# Tuning the band gap of MgO (rock salt) by thickness of a film with (001) faces

For MgO (rock salt), the thickness of a film with (001) faces that gives a band gap of 3.732 eV, within 0.009 eV, is sought with PBEsol calculations in FLEUR. Only the settings 6.3, 8.4, 10.5 and 12.6 Å are available for runs.

A first calculation at 8.4 Å yields 3.683 eV.

Too low so far. With a single run the direction is unknown, so 10.5 Å is tried next: 3.737 eV. The result lies within tolerance, and the search is complete after two runs.